## Search over pressure for a wanted maximum zone-centre phonon frequency without LO shift of TiPt (CsCl type)

It was to be found at which pressure the maximum zone-centre phonon frequency without LO shift of TiPt (CsCl type) comes to 275.10 cm⁻¹, within 1.00 cm⁻¹. For this, calculations were run with MEAM in LAMMPS 22 Jul 2025. No runs can be made at settings other than 0, 3, 6 and 9 GPa.

First, a run at 0 GPa was made, giving 262.18 cm⁻¹. Since the first run already used an extreme setting and its value came out too low, the search could only continue in one direction. The next run was made at 6 GPa, which gave 275.59 cm⁻¹. With this result the target of 275.10 cm⁻¹ is reached within the tolerance, and the search was ended after two runs. From interpolation between the runs, about 5.78 GPa would be needed for exactly 275.10 cm⁻¹.